# Crystals of space group R3m: search for a set band gap

The aim was to find which of 8 crystals of space group R3m had a band gap of 0.425 eV, within 0.090 eV. The band gap was calculated with PBEsol in FLEUR MaX-R8.1, one candidate at a time. For all candidates, the mean atomic mass had been known in advance:

| candidate | mean atomic mass (u) |
|---|---|
| InTe3 | 124 |
| BiSbTe3 | 143 |
| TiSiC2 | 25 |
| Co2NiPd2 | 78 |
| ScAlMgO4 | 23 |
| InBSbP | 70 |
| Ta2Co9W | 90 |
| ScInO3 | 42 |

In earlier results for crystals of space group R3m, those with a higher mean atomic mass had mostly shown a smaller band gap. The candidates were selected on this basis. First, BiSbTe3 was calculated, giving 0.000 eV. The value lay below the target. Ta2Co9W, with a lower mean atomic mass of 90 u, was calculated next and gave 0.000 eV. Since the value was below the target, the search moved to a lower mean atomic mass with Co2NiPd2, at 78 u, which gave 0.000 eV. The result fell short of the target, and InBSbP, whose mean atomic mass was 70 u, was chosen for its lower mean atomic mass. It gave 0.389 eV. This crystal was the one sought, and no further candidates were examined.